This entry seeks the biaxial strain in the (111) plane at which NbC (rock salt) has a density of 7.754 g/cm³. A deviation of 0.010 g/cm³ is accepted. The runs use PBEsol in VASP 6.6.1. Only the settings -0.8, 0, +0.8 and +1.6 % are available for runs.

The first run, at 0 %, gives 7.919 g/cm³. The result up to now is too high. The relevant fact is that stretching a crystal usually lowers its density. This points toward +1.6 %. At +1.6 % the value is 7.761 g/cm³. The target is met at +1.6 %. The value there is 7.761 g/cm³. The search used two runs.